The task is to find, among 11 crystals of space group P4/mmm, a crystal whose maximum zone-centre phonon frequency without LO shift is 1504.21 cm⁻¹ to within 20.00 cm⁻¹. The maximum zone-centre phonon frequency without LO shift is computed with MACE-MPA-0 in MACE 0.3.16, one crystal after another. Earlier calculations give the mean nearest-neighbour distance of each candidate, as listed in the table below.

| candidate | mean nearest-neighbour distance (Å) |
|---|---|
| Ti2AlPt | 2.75 |
| NbVMo2 | 2.74 |
| CaLiMg2 | 3.13 |
| LiMgH2 | 2.03 |
| CaNb2PbO6 | 2.19 |
| Al5CuWMo | 2.63 |
| LaNbPb2O6 | 2.27 |
| LaLu2YO6 | 2.27 |
| Fe9Ni2Pt | 2.50 |
| Sr2LaTaO6 | 2.27 |
| La2NiSiS6 | 2.45 |

In earlier work on crystals of space group P4/mmm, crystals with a larger mean nearest-neighbour distance mostly had a lower maximum zone-centre phonon frequency without LO shift. We rely on this trend, within crystals of space group P4/mmm, to pick the next candidate.

The first calculation, for Ti2AlPt, gives 291.22 cm⁻¹. As the value falls short of the target, the next candidate is chosen with a smaller mean nearest-neighbour distance. This is LiMgH2 (2.03 Å), which yields 1502.29 cm⁻¹. That makes it the crystal we set out to find.